**GaAlN2 (R-3m): finding the share of N replaced by C that gives the wanted lattice parameter c**

Here we look for a share of N replaced by C that brings the lattice parameter c of GaAlN2 (R-3m) to 14.5249 Å. The tolerance is 0.0100 Å. The runs use SevenNet-l3i5 in SevenNet 0.13.0. Pick from 0, 7.14, 12.5 and 25 %. Those are the only settings we can run.

First run: at 25 %, we get 14.8643 Å. Since the first setting was at the end of the list and gave a value that is too high, the remaining settings all lie on one side. We take 12.5 %. The result is 14.5228 Å. Good, that is within the tolerance. No more runs are needed. Between the runs, interpolation gives about 12.58 % for exactly 14.5249 Å.